Finding a crystal with a chosen band gap among crystals of space group I-4

Among 9 crystals of space group I-4, one with a band gap of 3.4 eV is wanted, to within 0.2 eV. The band gap is obtained for each candidate in turn with PBE, using Quantum ESPRESSO 7.5. The table below gives the mean nearest-neighbour distance of each candidate, taken from earlier calculations.

```
candidate   mean nearest-neighbour distance (Å)
AlNO4                                      1.45
CsLiMoO4                                   2.01
Ag2GePbSe4                                 2.56
HfSi5N8                                    1.77
In2CuAgSe4                                 2.53
Au2GePbSe4                                 2.56
Cu2GePbSe4                                 2.52
SnCO4                                      1.50
TiSnSe4                                    2.44
```

Among crystals of space group I-4, a larger mean nearest-neighbour distance has mostly gone with a smaller band gap in earlier results, and the choice of candidates is guided by this.

For Au2GePbSe4, the first candidate, the band gap comes out at 0.2 eV. The result is below the target, which points to a crystal with a smaller mean nearest-neighbour distance. HfSi5N8, whose mean nearest-neighbour distance is 1.77 Å, gives 3.3 eV. This crystal matches the target within the tolerance and is the one sought.